The question is which of 9 crystals that contain platinum reaches a maximum zone-centre phonon frequency without LO shift of 210 cm⁻¹ within 5 cm⁻¹. Each candidate gets its own optB88-vdW calculation in VASP 6.6.1. The mean atomic mass is already known for every candidate and is listed below.

```
candidate     structure  mean atomic mass (u)
Zn3Pt             P-6m2                    98
ZrPtSi     half-Heusler                   105
Al2CoPt         Heusler                    77
Cu3Pt        Cu3Au type                    96
K2PtC2            P-3m1                    59
Al3Pt2            P-3m1                    94
TiPtSi     half-Heusler                    90
VPt                Pmma                   123
HfPtSi     half-Heusler                   134
```

Earlier results for crystals that contain platinum show that those with a higher mean atomic mass mostly have a lower maximum zone-centre phonon frequency without LO shift. I use this to guide the choice.

Starting with Cu3Pt, I obtain a maximum zone-centre phonon frequency without LO shift of 221 cm⁻¹. To bring the value down I go to a higher mean atomic mass: Zn3Pt at 98 u gives 208 cm⁻¹. This crystal meets the target within the tolerance, and I stopped after two runs.